# Choice of pressure for a target shear modulus of ZrN (rock salt)

The aim is to find the pressure at which the shear modulus of ZrN (rock salt) reaches 172.3 GPa, within 0.7 GPa. Calculations with PBEsol in Quantum ESPRESSO 7.5 are used. Only the settings 0, 2.5, 5 and 10 GPa are accessible to the calculations.

At 0 GPa, the first run yields 158.5 GPa. With the value of the first run too low at the extreme setting, the search can proceed in one direction only. It continues with 5 GPa, giving 165.5 GPa.

The last two runs, joined by a straight line, point to about 9.9 GPa. The nearest setting, 10 GPa, gives 172.0 GPa. The result is within tolerance, which ends the search after three runs.